For Al2SbP (P3m1), I determine with PBEsol calculations in the unnamed plane-wave code the thickness of a film with (11-20) faces at which the surface energy comes to 0.544 J/m² within 0.007 J/m². Calculations were feasible at 6.1, 10.2, 14.3 and 18.4 Å and at no other setting.

I start at 14.3 Å and obtain 0.517 J/m².

This is too low, and a single run does not show which direction to take, so I run a second calculation at 10.2 Å. It gives 0.546 J/m².

With 0.546 J/m² at 10.2 Å, the target of 0.544 J/m² is reached after two runs.